Among 13 crystals that contain silicon, the aim is to find a crystal with a minimum direct gap of 4.91 eV, within 0.20 eV. Each candidate is calculated in turn, using LDA in VASP. These calculations start from structures relaxed in a preceding step with PBE.

Already known for every candidate, the mean atomic mass is given in the following table.

```
candidate   structure  mean atomic mass (u)
SiGe             Amm2                 50.36
WSiO5            I4mm                 41.70
Si5GeN8            Pm                 23.22
ScAlSi2O7          C2                 21.83
ScGaSi2O7          C2                 25.71
Y2Si2O7          C2/m                 31.45
Si2GeSn3N8         Pm                 42.64
Si4SnC5           R3m                 29.11
Si7Ge3             Cm                 41.45
SiGe             P3m1                 50.36
SiO2           rutile                 20.03
RuSi            P2_13                 64.58
Si3GeC2        C222_1                 30.15
```

Among crystals that contain silicon, earlier results show that those with a higher mean atomic mass mostly have a smaller minimum direct gap. This guides the choice of the next candidate.

The first candidate is Si4SnC5, whose minimum direct gap comes out as 2.55 eV. With the last result too low, SiO2 is chosen next for its lower mean atomic mass of 20.03 u. Its calculation gives 5.04 eV. This crystal satisfies the target within the tolerance, which ends the search after two runs.